Among 14 crystals of space group Immm, I looked for one with a formation energy of -1.9039 eV/atom within 0.0900 eV/atom, calculating the formation energy with PBE in Quantum ESPRESSO for one candidate at a time.

I list below the mean atomic mass of each candidate, which is known in advance.

| candidate | mean atomic mass (u) |
|---|---|
| Nb2WCN2 | 68.28 |
| Pd3Pt2 | 141.88 |
| La3Ti2N3O4 | 51.54 |
| Si3GeO8 | 23.74 |
| TiSi2SnO8 | 29.23 |
| AlIn5Sb6 | 110.97 |
| Hf3Si4N7 | 53.28 |
| CuPb2O3 | 87.66 |
| BiSbSe3 | 113.53 |
| Zr2TiC3 | 44.39 |
| YSc6N7 | 32.62 |
| Ni2Pt | 104.16 |
| Ni3Pd2 | 77.78 |
| Hf3V2N5 | 70.74 |

For crystals of space group Immm, previous results indicate that the formation energy is mostly higher when the mean atomic mass is higher. This guided my selection.

My first calculation was for Zr2TiC3, giving -0.8524 eV/atom.

This is too high, so I turned to a crystal with a lower mean atomic mass: Si3GeO8, whose mean atomic mass is 23.74 u. It gave -2.3281 eV/atom.

A straight line through the last two results puts the target at a mean atomic mass of about 29.68 u. Of the remaining candidates, TiSi2SnO8 comes closest, at 29.23 u, and it gave -2.3292 eV/atom.

The result for TiSi2SnO8 moved away from the target, contrary to the rule of thumb, so the mean atomic mass is evidently not all that matters. I continued the search nonetheless. With the result too low, I selected YSc6N7, which has a higher mean atomic mass of 32.62 u. It yielded -1.8659 eV/atom.

The crystal thus meets the criterion, and the search was complete after four runs.